Finding a crystal with a chosen density among crystals that contain cobalt

We have 15 crystals that contain cobalt and want one with a density of 9.5 g/cm³, give or take 0.3 g/cm³. The density is calculated with PET-OMat-S, using UPET, for one crystal at a time.

The mean atomic mass of all candidates is known beforehand and is given in the table.

| candidate | mean atomic mass (u) |
|---|---|
| CoAsS (P2_13) | 55 |
| Co2PdIrGe2 (P-6m2) | 94 |
| AlCo (NiAs type) | 43 |
| Lu2FeCoC2 (Pmmm) | 81 |
| Co2Ge (Pnma) | 63 |
| Co7Pt (Fmm2) | 76 |
| Li2TiCoAs2 (P-4m2) | 45 |
| Fe2Co3Ni2Pt (R3m) | 75 |
| Ta4Co7Ni (C2/m) | 100 |
| Co3Pt2Re3 (Amm2) | 141 |
| Co3Ru (C2/m) | 69 |
| SmCoAsF (P4/nmm) | 76 |
| K3CoF6 (Fm-3m) | 29 |
| Al2CoIr (I4/mmm) | 76 |
| Co4WMo (P-6m2) | 86 |

The search is guided by a trend seen in earlier results for crystals that contain cobalt, where a higher mean atomic mass mostly goes with a higher density.

1. The search starts at K3CoF6, and the density we obtain is 2.9 g/cm³.
2. That is too low, so we turn to a crystal with a higher mean atomic mass: Lu2FeCoC2, with 81 u. It gives 9.4 g/cm³.

Lu2FeCoC2 meets the target with 9.4 g/cm³, after two runs.